For 9 crystals of space group P2_1/c, the task is to find one whose mean nearest-neighbour distance equals 1.99 Å within 0.02 Å, by calculating the mean nearest-neighbour distance of single candidates in Quantum ESPRESSO 7.5 with PBEsol. Known values of the mean atomic mass for all candidates are given in the following table.

\begin{tabular}{lr}
\hline
candidate & mean atomic mass (u) \\
\hline
TiGeO4 & 30.75 \\
TaNO & 70.32 \\
KAuCl4 & 62.98 \\
GeSnSe4 & 84.54 \\
TiO2 & 26.62 \\
TaAsO & 90.62 \\
TaPO & 75.97 \\
TiNbO4 & 34.13 \\
CaMgO4 & 21.40 \\
\hline
\end{tabular}

Earlier results for crystals of space group P2_1/c show that those with a higher mean atomic mass mostly have a larger mean nearest-neighbour distance. This is used to guide the choice of candidates.

A first calculation for TaPO gave a mean nearest-neighbour distance of 2.17 Å.

Since the value was above the target, KAuCl4 was tried next, with a lower mean atomic mass of 62.98 u. The result was 2.44 Å.

The result for KAuCl4 moved away from the target, contrary to the rule of thumb, so the mean atomic mass is evidently not the only factor. The search continues. To bring the value down, the search moved to a lower mean atomic mass: CaMgO4, with 21.40 u, gave 1.72 Å.

A linear estimate from the last two points places the target near a mean atomic mass of 36.99 u. The closest remaining candidate is TiNbO4, at 34.13 u, which yielded 1.99 Å.

This crystal reproduces 1.99 Å within the tolerance and is therefore the one that was looked for.